# Crystals that contain niobium: screening by density

Among 12 crystals that contain niobium, one is sought whose density equals 7.989 g/cm³ to within 0.300 g/cm³. Candidates are calculated in turn with PBEsol, using GPAW 26.7.0.

The candidates, together with their known mean atomic mass, are as follows:

```
candidate   structure  mean atomic mass (u)
Nb3Co2Mo         Fmm2                    82
Sr2ScNbO6        I4/m                    41
TiTa2NbC4        C2/m                    69
Hf3Nb3Si2         R32                   109
ZrTi2NbSi4       Pmmm                    49
Nb2Mo2CO3        P3m1                    55
TaNbCo2Ru2       Imm2                    99
LuNbO4       I4_1/amd                    55
NbSeBr          F-43m                    84
NbMoN2           Pmm2                    54
Ta2NbCN2        P-6m2                    82
TiNbCu2          P2/m                    67
```

Among crystals that contain niobium, a higher mean atomic mass has generally gone together with a higher density in earlier results, and the search makes use of this. For Nb3Co2Mo, the first candidate, the calculation yields 9.286 g/cm³. Since the value is too high, TiTa2NbC4 is calculated next, its mean atomic mass (69 u) being lower. The result is 10.647 g/cm³. This runs counter to the guiding tendency: TiTa2NbC4 is further from the target than before. The mean atomic mass accounts for the result only in part, and the search continues. Being too high, this result points to a crystal with a lower mean atomic mass. The choice falls on Sr2ScNbO6 (41 u), which yields 5.269 g/cm³. Being too low, this result points to a crystal with a higher mean atomic mass. The choice falls on TiNbCu2 (67 u), which yields 7.884 g/cm³. Since this result is within the tolerance, the crystal in question is the one looked for.